**Search over biaxial strain in the (100) plane for a prescribed density of Y2Si2O7 (C2/m)**

Objective: find the biaxial strain in the (100) plane at which the density of Y2Si2O7 (C2/m) reaches 4.120 g/cm³ within 0.010 g/cm³. Each run is an r2SCAN calculation in VASP 6.6.1. Runs are available only at the following settings: -3, -2, -1 and 0 %.

At 0 %, the calculated value is 4.004 g/cm³.

The current result is too low. It is known that stretching a crystal usually lowers its density. Accordingly, −2 % is chosen next. Result: 4.101 g/cm³.

Direction correct, step insufficient. Next run at −3 %: 4.154 g/cm³.

−3 % and −2 % are neighbouring settings, and the target of 4.120 g/cm³ lies between their results. Neither result is within the tolerance. The closer one is obtained with −2 %: 4.101 g/cm³. Linear interpolation between the two results reaches the target at about −2.4 %.